Among 10 crystals of space group Cm, one with a maximum zone-centre phonon frequency without LO shift of 388.9 cm⁻¹ (tolerance 10.0 cm⁻¹) is sought. Each candidate is calculated in turn at the PBE level in CP2K. Values of bulk modulus for each candidate, from earlier calculations, are listed below.

| candidate | bulk modulus (GPa) |
|---|---|
| AlIn5P2N4 | 94.0 |
| CuAgGeS3 | 60.4 |
| CuAgGeTe3 | 42.9 |
| Al3SbAsP | 64.2 |
| SiGe3Pb2 | 44.2 |
| SiGe | 74.0 |
| Cs2Sn4Br5Cl5 | 7.0 |
| Si5GeSn2 | 63.8 |
| Si4Ge5Sn | 65.7 |
| Ge5Pb3 | 40.2 |

Among crystals of space group Cm, a higher bulk modulus has mostly been found together with a higher maximum zone-centre phonon frequency without LO shift in earlier results. This trend is used to select candidates.

1. Ge5Pb3 is calculated first and gives 227.1 cm⁻¹.
2. The result falls short of the target. The next candidate has a higher bulk modulus: Si4Ge5Sn (65.7 GPa), which gives 388.2 cm⁻¹.

This meets the target of 388.9 cm⁻¹, so the search ends with this crystal after two runs.